## On the choice of biaxial strain in the (0001) plane for a given band gap of Cd2SeS (P3m1)

At what biaxial strain in the (0001) plane does Cd2SeS (P3m1) attain a band gap of 0.28 eV, to within 0.01 eV? Calculations with LDA in Elk are used to answer this. The geometries were taken from an earlier relaxation with PBE. Calculations are available only at the following settings: -3.6, -2.4, -1.2 and 0 %.

The first run, at 0 %, gives 0.40 eV. The initial calculation was made at an extreme setting and produced a value above the target. This leaves only settings on one side, and the search proceeds to -2.4 %, for which the result is 0.34 eV. The previous step went the right way without going far enough. A run at -3.6 %, beyond it, yields 0.28 eV. With this result inside the tolerance, the search is complete after three runs.